The question is which pressure brings the mean nearest-neighbour distance of Zn2Ge2AsP3 (C2) to 2.3261 Å, within 0.0020 Å. It is answered by r2SCAN calculations carried out with VASP 6.6.1. Runs are available at 0, 1.5, 3, 4.5 and 6 GPa and at no intermediate or further settings.

The first run, at 6 GPa, gives 2.3045 Å. So far the result is too low. From physics, pressure usually brings the atoms closer together. Accordingly, 4.5 GPa was run next, and it gave 2.3151 Å. A linear estimate based on the last two runs gives 2.9 GPa. This is rounded to the nearest available setting, 3 GPa, which gives 2.3264 Å. This is sufficiently close to the target of 2.3261 Å, so the search ends after three runs.